Finding a wanted density within crystals of two elements

Among 11 crystals of two elements, one with a density of 1.3 g/cm³, within 0.2 g/cm³, was sought. Candidates were calculated one after another with BLYP in Quantum ESPRESSO 7.5. The table below gives the known mean atomic mass of every candidate.

\begin{tabular}{lr}
\hline
candidate & mean atomic mass (u) \\
\hline
AlC (P6\_3/mmc) & 19 \\
ZnO (wurtzite) & 41 \\
SiC (P6\_3mc) & 20 \\
NbC (P6\_3/mmc) & 52 \\
Li3N (P6/mmm) & 9 \\
MoB2 (P6/mmm) & 39 \\
ZnO (zinc blende) & 41 \\
TaC (P6\_3/mmc) & 96 \\
ZrB2 (P6/mmm) & 38 \\
ZnO (rock salt) & 41 \\
ScN (rock salt) & 29 \\
\hline
\end{tabular}

For crystals of two elements, earlier results indicated that the density was mostly higher when the mean atomic mass was higher. Candidates were picked on that basis.

For MoB2, the first candidate, the result was 7.1 g/cm³. The result lay above the target. The next candidate, Li3N, had a lower mean atomic mass (9 u) and gave 1.3 g/cm³. The match was found here, after two runs.